### Finding the biaxial strain in the (001) plane that gives AlSb (zinc blende) the wanted band gap

Our question is this: which biaxial strain in the (001) plane brings the band gap of AlSb (zinc blende) to 0.983 eV, to within 0.020 eV? To find out, we run calculations with PW91 in FLEUR MaX-R8.1. Before these calculations, the crystal structures had been relaxed with a different method, r2SCAN. The available settings are 0, +1, +2 and +3 %, and runs can only be done at these values.

Our first run is at +1 %. It gives 1.124 eV. That is too high, and one run alone does not tell us which way to go, so we make a second run at +3 %. It gives 0.861 eV. Following a straight line through the last two runs, the target should be at about +2.1 %. So we try +2 %, the nearest available setting, and get 0.991 eV. This falls within the tolerance, so the search is finished.